The question here is at which strain along [100] under uniaxial stress the density of GaInTe2 (I222) comes to 5.88 g/cm³, to within 0.01 g/cm³. Calculations with PBE in VASP are used to find it. We are restricted here to a fixed set of settings, namely -1, 0, +1 and +2 %.

We start with 0 % and obtain 5.85 g/cm³. We know that stretching a crystal usually lowers its density. With the current value too low, this points to -1 % as the next setting, and the run there gives 5.88 g/cm³. That lies close enough to the target of 5.88 g/cm³, and the search is complete after two runs.